At what shear strain between [1-100] and [11-20] does the mean nearest-neighbour distance of ZrTi2WN4 (P-3m1) reach 2.160 Å, within 0.001 Å? Calculations with SevenNet-l3i5 in SevenNet answer this. Calculations can be done for 0, +2.25, +4.5 and +6.75 % and for no other setting.

We start at +2.25 % and get 2.164 Å. The value is too high. One run cannot tell the direction. We try +4.5 % next and get 2.160 Å. This meets the target, 2.160 Å, within the tolerance. The search took two runs.